This report follows a search among 16 crystals that contain tantalum. The target is a density of states near the Fermi level of 0.22 states/eV per atom within 0.02 states/eV per atom, and we calculate each candidate with AM05 in VASP. These calculations start from structures that we relax beforehand with PBE. For every candidate, the mean atomic mass is known in advance. The table lists it.

\begin{tabular}{lrr}
\hline
candidate & structure & mean atomic mass (u) \\
\hline
TaMnP & P4/nmm & 89.0 \\
TaSi2 & P6\_222 & 79.0 \\
Ba2TaSbO6 & P4/mmm & 67.3 \\
Ta2Nb3P5 & R-3m & 79.5 \\
TaNb3C4 & Pmm2 & 63.5 \\
TaNb2P3 & P-3m1 & 76.6 \\
TaSi3C4 & Cm & 39.2 \\
ZrTa2 & cubic Laves & 151.0 \\
ScTaFe3Pt3 & P-4m2 & 122.3 \\
TaMoN2 & R-3m & 76.2 \\
Hf2Ta3C5 & C2/m & 96.0 \\
TaNbCN & P3m1 & 75.0 \\
TaNb3N4 & Pm & 64.5 \\
TiTaO4 & Cmmm & 48.8 \\
TaNb3P4 & Pm & 72.9 \\
TaNb2CN2 & Immm & 67.8 \\
\hline
\end{tabular}

Among crystals that contain tantalum, a higher mean atomic mass mostly goes with a higher density of states near the Fermi level, according to earlier results. The search uses this to pick candidates. The search begins with ZrTa2. Its density of states near the Fermi level is 2.11 states/eV per atom. Too high. We therefore turn to TaSi3C4, whose mean atomic mass is lower at 39.2 u, and obtain 0.22 states/eV per atom. This crystal is the one the search looks for, so it ends here.